I want the strain along [1-100] under uniaxial stress at which the mean nearest-neighbour distance of Sr3LiRuO6 (R-3c) reaches 2.1541 Å, within 0.0004 Å. I calculate it with CHGNet 0.3.0 in the chgnet package. I have no settings other than -2.25, -1.5, -0.75 and 0 % to work with.

First run, at 0 %: 2.1596 Å.

The value so far is too high. Since stretching a crystal usually moves its atoms apart, I moved to -1.5 %, which gave 2.1542 Å. This is close enough to 2.1541 Å. The search ends after two runs.